Which biaxial strain in the (0001) plane gives TaWS4 (P-6m2) a strain normal to the plane of 0.33 %, allowing 0.05 %? The answer comes from calculations with PBE+D3(BJ), run in GPAW. Runs can only be done at -2, -1, +1 and +2 %. Nothing in between is available.

The search begins at +2 %, with a result of -0.42 %. The value so far is too low. Since a crystal that is stretched in a plane usually gets thinner across it, the next run moves to +1 %, which gives -0.21 %.

A straight line through the two latest runs crosses the target at about -1.6 %. The run at -2 %, nearest to this, gives 0.48 %. The linear estimate from the last two runs puts the target near -1.3 %. We run at -1 %, the closest setting, and obtain 0.23 %. Between the neighbouring settings -2 % and -1 % the result passes 0.33 %, yet neither lands within the tolerance. -1 % is nearer, at 0.23 %. By straight-line interpolation, the target would be reached at about -1.4 %.